**Finding the pressure that gives ZrTa7C8 (P2/m) a chosen lattice parameter b**

The pressure is varied until the lattice parameter b of ZrTa7C8 (P2/m) comes to 3.169 Å, within 0.001 Å. The runs use r2SCAN in GPAW. Only 0, 2.5, 5 and 7.5 GPa are possible as settings for the runs.

At 0 GPa, the first value is 3.177 Å. So far the result is too high. It is known that pressure usually shortens the lattice parameters. This points to 5 GPa as the next setting, which gives 3.161 Å. A straight line through the last two points crosses the target at about 2.5 GPa. Of the available settings, 2.5 GPa is nearest. It gives 3.169 Å. That meets the target within the tolerance, so the search finishes with three runs.